This section records a search for the biaxial strain in the (010) plane that brings the density of Ge4Sn (R3m) to 5.25 g/cm³, with a tolerance of 0.01 g/cm³. All runs use PBE in VASP. Calculations are available only at the following settings: -1.2, 0, +1.2 and +2.4 %.

The first run, at 0 %, gives 5.16 g/cm³. As the result to date is too low, and because stretching a crystal usually lowers its density, the search moves to -1.2 %. This gives 5.25 g/cm³. This is within the tolerance, and the search ends after two runs.